Pressure and the band gap of BaTiSO2 (P4/mmm)

At which pressure does the band gap of BaTiSO2 (P4/mmm) reach 0.440 eV, within 0.005 eV? Calculations with PBEsol in GPAW answer this. Only the settings 0, 2.5, 5 and 7.5 GPa are available for runs.

The search begins at 0 GPa, with a result of 0.504 eV. The search started from an extreme setting. That run gave a value that was too high. All remaining settings therefore lie on one side. The next choice was 5 GPa, which gave 0.437 eV. The value falls within the tolerance. The search took two runs in all.